Adjustment of pressure to obtain a given lattice parameter a in ZrPbN2 (P3m1)

For ZrPbN2 (P3m1), the pressure is sought at which the lattice parameter a equals 3.474 Å, with a tolerance of 0.003 Å. The values are obtained from calculations with PBE+D3(BJ) in VASP 6.6.1. Only the settings 0, 1.5, 3, 4.5 and 6 GPa are accessible to calculation.

The first run, at 3 GPa, gives 3.489 Å.

It is known that pressure usually shortens the lattice parameters. As the value at this stage is too high, the search proceeds to 4.5 GPa, which gives 3.475 Å. This agrees with the target within the tolerance, so no further calculation is required.